We look for a band gap of 5.87 eV, within 0.20 eV, among 13 crystals of space group R-3, calculating one candidate at a time with r2SCAN+D3(BJ) in the unnamed code. Each candidate's volume per atom is known from earlier calculations and is shown below.

| candidate | volume per atom (Å³) |
|---|---|
| La2MgGeO6 | 11.61 |
| LiTaO3 | 10.99 |
| SiSbTe3 | 32.37 |
| Cu2GeCl6 | 21.08 |
| HfCdO3 | 13.02 |
| NaNbO3 | 12.59 |
| Ni2PtSe6 | 18.83 |
| MgSiSe3 | 20.86 |
| CaSnO3 | 13.24 |
| MgTiO3 | 10.12 |
| Al3GaO6 | 9.17 |
| HfZnF6 | 13.75 |
| ZnSiSe3 | 21.29 |

For crystals of space group R-3, earlier results suggest that the band gap is mostly smaller when the volume per atom is larger. We let this guide the search.

The calculation for ZnSiSe3, the first candidate, gives 1.26 eV. Too low. We pick a crystal with a smaller volume per atom, Al3GaO6 (9.17 Å³), and get 5.83 eV. This crystal meets the target within the tolerance, and the search ends after two runs.